# ZrMoN2 (P-6m2): pressure required for a target Fermi velocity

Runs with PBE in GPAW 26.7.0 are used to locate the pressure at which the Fermi velocity of ZrMoN2 (P-6m2) equals 2.62 ×10⁵ m/s, within 0.01 ×10⁵ m/s. Before these calculations, each structure was relaxed with PBEsol. Only the following settings are open for runs: 0, 2.5, 5, 7.5 and 10 GPa.

Starting at 2.5 GPa, the result is 2.64 ×10⁵ m/s. Too high. One run does not show which way to go, so a second run at 0 GPa: 2.62 ×10⁵ m/s. That meets the target 2.62 ×10⁵ m/s within tolerance. Search stopped after two runs.